Among 13 crystals that contain boron, the aim was to find one with a Young's modulus of 109 GPa within 20 GPa. The Young's modulus was calculated for one candidate at a time with PET-OMat-S in UPET.

The table below gives the mean nearest-neighbour distance for each candidate, as obtained in previous calculations.

```
candidate,structure,mean nearest-neighbour distance (Å)
Mn6AlBSb,P-6,2.303
Ga4B3Sb7,R3m,2.446
NbMnB,P-62m,2.291
Sc3CoB2C2,Imm2,1.919
AlB3Sb4,Amm2,2.350
Li4GaBSb2,R-3m,2.709
ScVB2O6,R-3,1.532
TaB2,P6/mmm,2.009
Sc3InB,Pm-3m,2.540
TiB2,P6/mmm,1.962
Fe2Co2BC,Pm,1.905
Mg3FeB8,Cmmm,1.957
Cr3GaB4,Pmmm,1.964
```

Candidates were selected using the trend found earlier for crystals that contain boron: a larger mean nearest-neighbour distance mostly came with a lower Young's modulus.

The first candidate was Mn6AlBSb, for which the Young's modulus came out as 131 GPa. As the last result was too high, the search moved to a larger mean nearest-neighbour distance and took Ga4B3Sb7 (2.446 Å), giving 85 GPa. According to a linear estimate, the target corresponded to a mean nearest-neighbour distance of about 2.371 Å. The next candidate was AlB3Sb4 (2.350 Å), which gave 117 GPa. This crystal was therefore the one sought, and the search ended.